Question: at which biaxial strain in the (001) plane does the density of Ba2TiPbO6 (Fm-3m) reach 7.24 g/cm³, within 0.02 g/cm³? We answer it with calculations using PBEsol in VASP 6.6.1. The available settings are 0, +1, +2 and +3 %. There are no runs at any other setting.

Starting point: 0 %, which gives 7.44 g/cm³. The value so far is too high. Since stretching a crystal usually lowers its density, the next setting to try is +2 %, on the side that this points to. It gives 7.24 g/cm³. Inside the tolerance. The search finishes after two runs.